Screening crystals of two elements for a chosen maximum zone-centre phonon frequency without LO shift

Target: a maximum zone-centre phonon frequency without LO shift of 569.68 cm⁻¹ (tolerance 10.00 cm⁻¹) among 13 crystals of two elements. I run revPBE in GPAW on one candidate after another.

Table of volume per atom for the candidates, taken from earlier calculations:

```
candidate,volume per atom (Å³)
GaAs (zinc blende),24.479
ScF3 (ReO3 type),17.132
AlSb (zinc blende),30.614
ZrO2 (P4_2/nmc),11.675
Si7Sn (P-43m),22.452
CdF2 (fluorite),14.142
AlRu (CsCl type),13.774
SiGe (wurtzite),22.421
HfO2 (fluorite),11.186
CeO2 (fluorite),13.866
Al2Mo (I4/mmm),15.663
CoSi2 (fluorite),13.082
GaSb (zinc blende),30.646
```

Among crystals of two elements, a larger volume per atom has mostly gone with a lower maximum zone-centre phonon frequency without LO shift in earlier results, so I let the volume per atom guide my choice. Run 1 is CeO2, giving 409.85 cm⁻¹. Too low, so next a crystal with a smaller volume per atom: HfO2, at 11.186 Å³. It gives 563.39 cm⁻¹. This is the crystal sought. Search finished after two runs.